Calculations with PBE in VASP were run to find the strain along [001] under uniaxial stress that brought the band gap of SiGeO4 (Cmmm) to 2.87 eV within 0.02 eV. The available runs covered -1.5, 0, +1.5 and +3 %, and nothing in between or beyond.

At +1.5 %, the initial run yielded 2.54 eV. The first value was below the target. A probe at −1.5 % was made next and yielded 2.86 eV. This was within the tolerance, and the search ended after two runs.